At what number of layers does the electron affinity of MgBr2 (CdI2 type) come to 2.62 eV, within 0.01 eV? The runs below, done with PBE+D3(BJ) in ABINIT 10.8.3, answer this. I should say that runs are possible at 1, 2, 3 and 4 layers and at nothing in between.

The first setting tried was 4 layers, and it gave 2.71 eV. Next comes 3 layers, with a result of 2.68 eV. The reason for this choice is that the first run, at an end of the available settings, gave a value that was too high, which leaves only one side open. Since the last step helped but didn't go far enough, I continued to 1 layer. The result was 2.46 eV. The target lies between the results at 1 layer and 3 layers, so the next run was at 2 layers, in between. It gave 2.62 eV. That meets the target within the tolerance, so there was no need to go further. In all, the search used four runs.

For reference, this is the full list of runs, in the same order as they were carried out.

```
layers,electron affinity (eV)
4,2.71
3,2.68
1,2.46
2,2.62
```